**Search among crystals that contain barium for a target bulk modulus**

The task is to find which of 9 crystals that contain barium has a bulk modulus of 176 GPa, within 6 GPa. The bulk modulus is calculated for one candidate at a time, with PBEsol in the unnamed plane-wave code.

The table shows the formation energy for each candidate. These values were obtained in earlier calculations.

| candidate | structure | formation energy (eV/atom) |
|---|---|---|
| BaAl2 | P4/nmm | -0.259 |
| Ba2TaBiO6 | C2/m | -2.619 |
| BaCaNb2O6 | P4/mmm | -2.897 |
| BaNaNb2O6 | P4/mmm | -2.776 |
| Ba2HfTiO6 | P4/mmm | -3.315 |
| Ba4Cl5F3 | Pm | -3.091 |
| Ba2ZrSnO6 | P4/mmm | -2.854 |
| BaMgGa3 | I-4m2 | -0.423 |
| BaSrCa2Sb2O | Imm2 | -1.637 |

For crystals that contain barium, earlier results link formation energy and bulk modulus. A higher value of one mostly comes with a lower value of the other. The choice of candidates follows this. The search starts with Ba2TaBiO6. The result is 134 GPa. Too low a value calls for a lower formation energy. The next candidate is Ba2HfTiO6, at -3.315 eV/atom. The result is 174 GPa. The result matches the target of 176 GPa within the tolerance. The search ends with this crystal.